## A search among crystals that contain indium for a chosen formation energy

Among 13 crystals that contain indium, I looked for one with a formation energy of 0.1836 eV/atom, within 0.0300 eV/atom, calculating the formation energy with PET-OMAD-S in UPET for one candidate at a time. The table below lists the mean atomic mass of each candidate, which was known beforehand:

| candidate | structure | mean atomic mass (u) |
|---|---|---|
| In4As3N | Cmmm | 87.3 |
| GaInAs2 | C2 | 83.6 |
| InAuPd2 | P-3m1 | 131.2 |
| In7As2N5 | R3m | 73.1 |
| Ga2In4Sb5As | P3m1 | 106.9 |
| Ga2InP3 | I-4m2 | 57.9 |
| AlGaIn2P4 | Pm | 56.3 |
| In4TeSeC2 | R3m | 86.2 |
| InCuTeS | R3m | 84.5 |
| Al2InP3 | I-4m2 | 43.6 |
| Ti4AlInN2 | P-6m2 | 45.2 |
| AlGaIn3As3P2 | Cm | 72.8 |
| Ga5InN6 | Cm | 45.6 |

The search was guided by a trend seen in earlier results for crystals that contain indium, namely that a higher mean atomic mass mostly comes with a higher formation energy.

The first calculation, for Ga2InP3, gave -0.3178 eV/atom. As the value was too low, I moved to In4As3N, whose mean atomic mass of 87.3 u is higher. It gave 0.1652 eV/atom. That result identifies the crystal I was looking for, and no further candidates were examined.